Finding the biaxial strain in its plane that gives HfTeSe (single layer) a chosen minimum direct gap

We searched for the biaxial strain in its plane that gave HfTeSe (single layer) a minimum direct gap of 1.130 eV, within 0.010 eV. The calculations used HSE03 in VASP 6.6.1. Before these calculations, the structures were relaxed with PBE. Runs were possible only at 0, +1.2, +2.4 and +4.8 %.

We started at +2.4 %. The result was 1.287 eV. The value lay above the target. One run could not tell us which way to move. At +4.8 %, we got 1.408 eV. We drew a straight line through the last two results. It hit the target near -0.7 %. We ran the closest setting, 0 %, and got 1.136 eV. This lay within the tolerance of the target, so we stopped.